Finding the pressure that gives MoC (P6_3/mmc) a chosen volume per atom

The question here is at which pressure the volume per atom of MoC (P6_3/mmc) reaches 10.12 Å³, within 0.02 Å³. I answered it with PET-OMat-S calculations in UPET. The calculations can only be done at 0, 4, 8 and 12 GPa.

At 0 GPa, the first run gives 10.45 Å³. So far the result is too high. Since pressure lowers the volume per atom, the next setting should be 8 GPa. The run with 8 GPa gives 10.21 Å³.

Following a straight line through the last two points, the target lies near 11.0 GPa. The next run is therefore at 12 GPa. It gives 10.11 Å³. This result is within the tolerance of the target. The search ends here.

The following table gives each run in the order of calculation.

| pressure (GPa) | volume per atom (Å³) |
|---|---|
| 0 | 10.45 |
| 8 | 10.21 |
| 12 | 10.11 |